The question here is which of 12 crystals of three elements has a shear modulus of 22.6 GPa, within 4.0 GPa. We calculate the shear modulus one candidate at a time, with PBE in VASP 6.6.1. From earlier calculations, the volume per atom of every candidate is already known:

```
candidate	structure	volume per atom (Å³)
ZnCd3S4	P-43m	24.547
Al2AsP	R3m	22.155
B2TeS2	I4_1md	17.070
Ti2SiGe	C2/m	15.438
TiSiO4	I-4	20.937
BaTiO3	cubic perovskite	13.008
HfGeO4	Pc	10.702
AlInCu	half-Heusler	18.875
Mg2TeS	P4/mmm	22.509
Na3LiBr4	Pm-3m	26.041
KHgCl3	cubic perovskite	30.435
HfMoN2	P-3m1	11.003
```

The search draws on a trend seen in earlier results for crystals of three elements: a larger volume per atom mostly comes with a lower shear modulus. The first candidate is HfMoN2, and its shear modulus comes out at 191.5 GPa. That is too high, so we move to a crystal with a larger volume per atom: KHgCl3, at 30.435 Å³. It gives 8.8 GPa. Too low, so we pick a candidate with a smaller volume per atom. Na3LiBr4 has 26.041 Å³ and gives 12.1 GPa. From the last two results, a linear estimate gives a volume per atom of about 12.060 Å³. BaTiO3, at 13.008 Å³, is the closest remaining candidate, and the calculation gives 106.4 GPa. A straight line through the last two results puts the target at a volume per atom of about 24.590 Å³. Of the candidates left, ZnCd3S4 comes nearest with 24.547 Å³, and it gives 20.2 GPa. This crystal meets the target within the tolerance. The search took five runs in total.